The question here is at which biaxial strain in the (100) plane the minimum direct gap of Cs2GeSnBr6 (P4/m) reaches 0.228 eV, to within 0.005 eV. We answer it with PBEsol calculations in GPAW 26.7.0. The runs are restricted to 0, +0.8, +1.6 and +2.4 %. No other settings can be used.

The search begins with a run at 0 %, giving 0.201 eV. The first run used the setting at one end of the range, and its value came out too low. That leaves only the settings on one side, so +1.6 % is tried next. It gives 0.262 eV.

Drawing a straight line through the last two results puts the target at roughly +0.71 %. We therefore run at +0.8 %, the closest setting available, and get 0.227 eV. This meets the target of 0.228 eV within the tolerance, so no further runs are needed.